We want to find the pressure at which AlRu (CsCl type) has a volume per atom of 12.48 Å³, within 0.03 Å³. The runs are done with PET-OMAD-S, using UPET. We should keep in mind that runs can only be made at the following settings: 0, 3, 6 and 12 GPa.

The first calculation is done at 0 GPa. It gives 13.15 Å³.

The value so far is too high. Since pressure lowers the volume per atom, the next setting should lie on the side this indicates, and so we take 6 GPa, which gives 12.79 Å³.

A straight line through the last two runs reaches the target at about 11.2 GPa. The nearest available setting is 12 GPa, and it gives 12.48 Å³.

That meets the tolerance, and we can stop after three runs.

The table below lists every run described above, in the order in which they were made.

| pressure (GPa) | volume per atom (Å³) |
|---|---|
| 0 | 13.15 |
| 6 | 12.79 |
| 12 | 12.48 |